**Strain along [010] under uniaxial stress as a means of setting the volume per atom of MgZn3O4 (Amm2)**

This study identifies, by calculation, the strain along [010] under uniaxial stress required for the volume per atom of MgZn3O4 (Amm2) to equal 11.69 Å³ within 0.01 Å³. All runs use rigid-ion Morse as implemented in LAMMPS 22 Jul 2025. No settings other than -3.6, -2.4, -1.2 and 0 % were included in the calculations.

The first calculation, at -3.6 %, gives 11.64 Å³. The present value is too low. Because stretching a crystal usually gives it more volume, the appropriate next setting is -2.4 %, and this yields 11.69 Å³. The target is reproduced within the tolerance, and the search terminates at this point.